**Crystals that contain platinum screened for a given electron–phonon coupling constant**

The electron–phonon coupling constant was to come to 0.12, within 0.01, for one of 10 crystals that contain platinum. The candidates were calculated singly with PBEsol in the unnamed plane-wave code.

For each candidate the Fermi velocity was known from earlier calculations, as listed in the following table.

```
candidate	mean Fermi velocity (×10⁵ m/s)
Cu3Pt (Pmmm)	6.65
CuPt (Pmmn)	3.68
Al2Pt (CdI2 type)	7.11
CuPt3 (Cu3Au type)	4.05
Au2Pt (Immm)	7.82
Pt3Ru (P4/mmm)	3.66
Al2PtRu (P4/mmm)	7.75
PdPt3 (I4/mmm)	3.27
PtRu3 (Pmmm)	4.80
AuPt3 (I4/mmm)	3.19
```

For crystals that contain platinum, a higher Fermi velocity had mostly gone with a smaller electron–phonon coupling constant in earlier results, and this was used to decide which candidate to try.

The search began with CuPt3, which gave 0.33. The value was above the target. A higher Fermi velocity was needed, and Cu3Pt, at 6.65 ×10⁵ m/s, gave 0.12. Its result matched 0.12 within the tolerance, which made it the crystal looked for.